## Searching films that contain silicon for a given work function

Here 13 films that contain silicon are searched for a work function of 4.88 eV, within 0.08 eV. LDA runs in VASP take them one after another. For each candidate, earlier calculations have already given the mean nearest-neighbour distance:

```
candidate	crystal structure	film	mean nearest-neighbour distance (Å)
Hf10Ga2Si3(101)	–	10 Å, Ga at the surface	2.68
SrCuAgSi(11-20)	R3m	6.3 Å	2.52
CoPt2IrSi4(100)	–	7 Å, Co at the surface	2.26
LaMgSi(110)	I4_1md	7.7 Å	2.70
AgAuSiSn(10-10)	–	7 Å, Si at the surface	2.60
TiSi(100)	Pnma	12.8 Å	2.43
NiSi(100)	Pnma	7.6 Å	2.25
Co2PdSi6(10-11)	P-3m1	9.3 Å	2.28
PtIrSi2(100)	Pmn2_1	3.5 Å	2.36
TiMoSi2(010)	P2_1/m	4.0 Å	2.50
NiPtSi2(110)	P4mm	6.9 Å	2.34
TaSi(0001)	P6_3/mmc	4.9 Å	2.50
WMoSi4(100)	C2/m	11.7 Å	2.54
```

Earlier results for films that contain silicon show that a larger mean nearest-neighbour distance mostly goes with a smaller work function. This guides the choice.

The first candidate is NiPtSi2(110). Its work function comes out as 5.22 eV. Too high. A crystal with a larger mean nearest-neighbour distance comes next: TiSi(100), at 2.43 Å. It gives 3.21 eV. Joining the last two results by a straight line points to a mean nearest-neighbour distance of roughly 2.36 Å. PtIrSi2(100) lies nearest with 2.36 Å and yields 4.84 eV. The search ends here, after three runs. This crystal is the one sought.